# Finding the strain along [100] under uniaxial stress that gives Zr3HfN4 (C2/m) the wanted density

Using r2SCAN in VASP, we look for the strain along [100] under uniaxial stress at which Zr3HfN4 (C2/m) reaches a density of 8.90 g/cm³, allowing 0.01 g/cm³ either way. The available settings are -1.5, -0.75, 0, +0.75 and +1.5 %, and no others can be run.

We start at +0.75 % and get 8.82 g/cm³.

We know that stretching a crystal usually lowers its density. With the current value too low, that points toward 0 %, which comes out at 8.84 g/cm³.

A linear estimate based on the last two runs lands at about -2.25 %. The run at the nearest setting, -1.5 %, gives 8.90 g/cm³.

That lands within the tolerance, so we are done after three runs.